Among 12 crystals that contain germanium, one with a longitudinal speed of sound of 3.820 km/s, within 0.100 km/s, is sought. Calculations use PET-OMAD-S in UPET 0.3.1, for one candidate at a time. The table below gives the known mean atomic mass of each candidate.

```
candidate              mean atomic mass (u)
TaGe (rock salt)                      126.8
Si9GeC2 (Cm)                           29.1
Ti4Ge3C (Pm)                           52.7
GeSn (wurtzite)                        95.7
Si2GeSn (Fmm2)                         61.9
VGe2Sb (R3m)                           79.5
Zr4Ag4Si5Ge3 (I-42m)                   72.2
Ti3VSi2Ge2 (Pm)                        49.5
SiGe9Sn2 (Cm)                          76.6
Ge7Sn3C2 (Cm)                          74.0
ZrPdGe (half-Heusler)                  90.1
NaGe3 (Cu3Au type)                     60.2
```

The choice follows a trend seen in earlier results for crystals that contain germanium. Those with a higher mean atomic mass mostly have a lower longitudinal speed of sound. For ZrPdGe, the first candidate, the longitudinal speed of sound is 4.875 km/s. Since the result is too high, GeSn comes next. Its mean atomic mass of 95.7 u is higher. The calculation gives 3.785 km/s. GeSn meets the target with 3.785 km/s. This took two runs.